Among 13 films with (001) faces, one with an ionisation energy of 6.3 eV, within 0.2 eV, was sought. Each candidate was calculated in turn with LDA in CP2K.

Values of the band gap from earlier calculations are given below for all candidates.

```
candidate	crystal structure	film	band gap (eV)
TlI(001)	–	8 Å, Tl at the surface	2.881
SnO2(001)	Pbcn	7.9 Å	0.692
Al2Ge2O7(001)	C2/c	4.6 Å	3.476
MgF2(001)	rutile	6.2 Å	6.028
YN(001)	–	7 Å, Y at the surface	0.159
KSClO3(001)	–	7 Å, S at the surface	2.180
KClO4(001)	–	7 Å, O at the surface	5.425
Ge2Sn(001)	C2/m	5.4 Å, H-capped	1.213
Ge2PbSe3(001)	–	9 Å, Ge at the surface	0.583
CaMgZnO3(001)	–	9 Å, Ca at the surface	1.428
Ti3SeO5(001)	–	14 Å, Se at the surface	1.366
ScInN2(001)	I4_1/amd	9.1 Å	0.237
CsI(001)	–	8 Å, Cs at the surface	3.872
```

Earlier results for films with (001) faces showed that those with a larger band gap mostly had a higher ionisation energy. This guided the choice of candidates.

First, KClO4(001) was calculated: 7.5 eV. Too high, so the search moved to a smaller band gap, choosing Al2Ge2O7(001) at 3.476 eV. It gave 6.7 eV. A straight line through the last two results put the target at a band gap of about 2.501 eV. Of the candidates left, KSClO3(001) came nearest, at 2.180 eV, and gave 5.9 eV. From the last two results, a linear estimate placed the target near a band gap of 2.828 eV. The candidate closest to this, TlI(001) with 2.881 eV, gave 6.0 eV. The search ended without a match. From the results so far and the rule that guided the search, the wanted crystal was expected to have a band gap between 2.881 eV and 3.476 eV, but none of the untried candidates fell in that range. The closest result was that of TlI(001), at 6.0 eV.